The aim was to find, among 11 crystals that contain arsenic, one whose band gap is 1.393 eV to within 0.060 eV. I used SCAN in GPAW 26.7.0 and calculated one candidate at a time. The crystal structures come from an earlier relaxation with PBE.

I already had the mean atomic mass for each candidate, as given below.

```
candidate	mean atomic mass (u)
AlGaInAs3 (P3m1)	72.7
InSbAsP (Pmm2)	85.6
Ga2InAs2P (P3m1)	72.5
Ga2AsP (R3m)	61.3
GaInAs2 (P3m1)	83.6
Al5GaInAs6P (Cm)	57.1
In3SbAsP (P3m1)	95.4
BaAsP (P6/mmm)	81.1
Ga2In2SbAsP2 (Pmm2)	78.5
Al2Ga3AsP4 (Imm2)	46.2
AlGaIn2As4 (P-42m)	78.3
```

I relied on a trend seen in earlier results for crystals that contain arsenic: where the mean atomic mass is higher, the band gap mostly falls.

1. A first run for Ga2InAs2P gives 0.413 eV.
2. Since the result is too low, the next candidate has a lower mean atomic mass. I chose Al2Ga3AsP4 (46.2 u), which gives 1.681 eV.
3. A straight line through the last two results puts the target at a mean atomic mass of about 52.2 u. Of the remaining candidates, Al5GaInAs6P comes nearest, at 57.1 u. It gives 1.529 eV.
4. A straight line through the last two results puts the target at a mean atomic mass of about 66.9 u. Of the remaining candidates, Ga2AsP comes closest (61.3 u), and it gives 1.097 eV.

I made four runs in total and did not find the crystal I was looking for. By the rule behind the search and the values obtained, its mean atomic mass should lie between 57.1 u and 61.3 u. None of the candidates left untried falls in that window. The nearest value came from Al5GaInAs6P, with 1.529 eV.